We want to find which of 10 crystals that contain magnesium has a band gap of 1.23 eV, within 0.10 eV. We calculate the band gap for one candidate at a time with PW91 in SIESTA 5.4.2.

Each candidate's mean nearest-neighbour distance is known from earlier calculations. The values are as follows.

```
candidate  structure  mean nearest-neighbour distance (Å)
Mg3ZnS4         P3m1                                 2.43
Mg8SeS7         P3m1                                 2.49
Mg2TeS         P-4m2                                 2.60
MgZnAl4O8      F-43m                                 1.95
Mg6ZnSe7        R-3m                                 2.75
Mg2CdSb2       P-3m1                                 2.94
MgZnO2          R-3m                                 2.14
Mg5Pb            R32                                 3.21
Li2MgPb     P6_3/mmc                                 2.88
La6MgIn           Cm                                 3.43
```

Among crystals that contain magnesium, a larger mean nearest-neighbour distance mostly goes with a smaller band gap, according to earlier results. This guides which candidate I pick next.

For the first candidate, Mg8SeS7, we obtain 2.67 eV. Because the result is too high, we move to a larger mean nearest-neighbour distance and choose Mg2CdSb2 (2.94 Å). Its result is 0.00 eV. The last two results suggest, by a straight line, a mean nearest-neighbour distance of about 2.73 Å for the target. Among the candidates left, Mg6ZnSe7 (2.75 Å) is nearest, and its result is 1.19 eV. This matches 1.23 eV within the tolerance, so the search ends here after three runs.